## Crystals that contain silicon screened by elastic constant C44

We have 12 crystals that contain silicon to choose from. We want one with an elastic constant C44 of 97.1 GPa, give or take 4.0 GPa. Each candidate is calculated in turn with SevenNet-l3i5 in SevenNet 0.13.0. We already know the volume per atom of each candidate from earlier calculations:

| candidate | structure | volume per atom (Å³) |
|---|---|---|
| Hf3Co3SiGe2 | P-6 | 15.0 |
| VRuSi | half-Heusler | 15.3 |
| SiGeSn2 | R3m | 28.1 |
| Si3Sn | P-4m2 | 24.0 |
| Cu2HgSiO4 | P-3m1 | 12.5 |
| Cu3Si4O12 | Im-3 | 8.5 |
| Mg3SiO5 | P4/nmm | 10.8 |
| Ni3PtSi8 | P4/mmm | 14.0 |
| NbSiC2 | R3m | 12.4 |
| HfSi4C5 | I-4 | 11.3 |
| CoIr2Si6 | P-3m1 | 14.6 |
| OsSi | P2_13 | 13.8 |

Among crystals that contain silicon, a larger volume per atom mostly goes with a lower elastic constant C44, according to earlier results. That helps us pick the next candidate. We start with NbSiC2. The result is 40.6 GPa. The result is too low. We move to a smaller volume per atom and take Cu3Si4O12 (8.5 Å³). It gives 146.5 GPa. A linear estimate through the last two points gives a volume per atom of about 10.3 Å³. Among the remaining crystals, Mg3SiO5 is nearest (10.8 Å³). We get 93.6 GPa. That is close enough to 97.1 GPa. This crystal is the one we wanted.